Our task is to locate the biaxial strain in the (001) plane that brings the band gap of CdS (zinc blende) to 1.041 eV, within 0.008 eV, by means of PBE calculations in the unnamed code. Only the settings 0, +1, +2 and +3 % may be used for runs. Intermediate values are not accessible.

A first calculation at +3 % gives a value of 0.877 eV. The first run was placed at one end of the range of settings, and its result came out too low. Only settings on one side are left to try, so the search moves to +2 %, which gives 0.929 eV.

A straight line through the last two runs reaches the target at about -0.2 %. The nearest available setting is 0 %, which gives 1.042 eV. The result therefore meets the target within the tolerance. In total, three runs were needed.